For AlCu2Ag (F-43m), the lattice parameter a should reach 5.9099 Å, within 0.0040 Å. The pressure needed is found with PET-OMAD-S in UPET. Calculations are available only at 0, 1.5, 3 and 6 GPa.

The search starts at 0 GPa, which gives 5.9926 Å. So far the result is too high, and pressure usually shortens the lattice parameters. The search therefore continues with 3 GPa, giving 5.9483 Å. Through the last two results, a straight line meets the target at about 5.6 GPa, so the next run is at 6 GPa. It gives 5.9089 Å. That is close enough to 5.9099 Å. The search needed three runs in all.

Below, each run appears in the order in which it was made.

```
pressure (GPa)   a (Å)
0               5.9926
3               5.9483
6               5.9089
```